# The ionisation energy of films with (110) faces: looking for a match

Which of 10 films with (110) faces has an ionisation energy of 5.23 eV, within 0.20 eV? The ionisation energy is calculated with PBEsol in SIESTA, one candidate at a time. The atomic positions and cell shapes come from a prior relaxation at the PBE level.

The following table gives the band gap for every candidate, taken from earlier calculations.

```
candidate      crystal structure             film  band gap (eV)
NbBO4(110)              I4_1/amd            8.9 Å            2.5
GeSn(110)            zinc blende  8.8 Å, H-capped            0.6
SiO2(110)                 C222_1            4.4 Å            5.4
MgGeP2(110)                I-42d            8.2 Å            1.0
TiC(110)             zinc blende           10.0 Å            0.2
ScN(110)               rock salt            9.6 Å            0.4
Sc2Si2O7(110)               C2/m            5.1 Å            3.5
In2Si2O7(110)               C2/m            5.2 Å            1.8
RuOsAs4(110)                P2/m            5.3 Å            0.1
GaInN2(110)                I-42d            3.4 Å            1.5
```

The choice of candidates is guided by a trend seen in earlier results for films with (110) faces, in which a larger band gap is mostly accompanied by a higher ionisation energy. For In2Si2O7(110), the first crystal examined, the result is 7.14 eV. Too high, then. Moving to a smaller band gap leads to RuOsAs4(110) (0.1 eV), for which the calculation returns 4.56 eV. The result falls short of the target, and the search turns to a larger band gap. The choice is GeSn(110), at 0.6 eV, which yields 4.47 eV. Contrary to expectation, GeSn(110) lies further from the target. The band gap alone does not decide the outcome, and the search goes on. With the value below the target, GaInN2(110) is chosen for its larger band gap of 1.5 eV. Its result is 5.54 eV. The target should lie near a band gap of 1.2 eV, by a straight line through the last two results. MgGeP2(110) has 1.0 eV, the nearest value left. The calculation gives 5.24 eV. This crystal is therefore the one sought, and the search ends here.